The task is to find the pressure that puts the shortest interatomic distance of CuScO2 (P6_3/mmc) at 1.818 Å, with a tolerance of 0.001 Å. We calculate with PBEsol, using the unnamed plane-wave code. The available settings are -2, -1, 0, 0.9, 2.1, 4.5, 9, 15 and 30 GPa. There are no runs at any other setting.

We start at 4.5 GPa. That gives 1.799 Å. We know that pressure usually brings the atoms closer together. With the current value too low, that points to 2.1 GPa, and the run there gives 1.806 Å. Draw a straight line through the last two points: it hits the target near -2.01 GPa. We take -2 GPa, the closest setting, and get 1.817 Å. That is within the tolerance, so the search stops here.